The target is a density of 6.63 g/cm³, within 0.30 g/cm³, and the candidates are 13 crystals of two elements. Calculations with SevenNet-l3i5 in SevenNet are run for one candidate after another. For all candidates, the mean atomic mass is available before the search begins. The values are as follows.

| candidate | structure | mean atomic mass (u) |
|---|---|---|
| Pd2Pt | Cmcm | 136 |
| MgCu2 | P6/mmm | 50 |
| SiO2 | Ama2 | 20 |
| CeAl4 | I4/mmm | 50 |
| HfSi | Pnma | 103 |
| MgIn3 | I4/mmm | 92 |
| Ag2O | Pn-3m | 77 |
| GeO2 | P6_222 | 35 |
| Nb3Mo | Fm-3m | 94 |
| HfMo2 | cubic Laves | 123 |
| AlCo | P2_13 | 43 |
| SiGe | C2/m | 50 |
| NiTe2 | CdI2 type | 105 |

The choice of candidates is guided by earlier results for crystals of two elements: there, a higher mean atomic mass mostly comes with a higher density.

The first calculation is for SiO2. Its density comes out as 2.10 g/cm³. Because the value is too low, the search turns to Ag2O, which has a higher mean atomic mass (77 u). The calculation gives 6.78 g/cm³. This value matches 6.63 g/cm³ within the tolerance, so this crystal is the one that was looked for.